Runs with PBEsol in VASP 6.6.1 are used to find the biaxial strain in the (001) plane at which HfTiO4 (C2/m) reaches a minimum direct gap of 3.07 eV. A deviation of up to 0.02 eV is accepted. The settings available for runs are 0, +1.5, +3 and +4.5 %, and no others.

First run: at +3 %, the value is 3.19 eV. The value is too high. With one point the direction is unclear. At 0 %, the second run gives 3.44 eV. Drawing a straight line through the last two results gives about +4.4 %. The nearest setting we can use is +4.5 %. There the value is 3.07 eV. This is close enough to the target of 3.07 eV. The search is complete.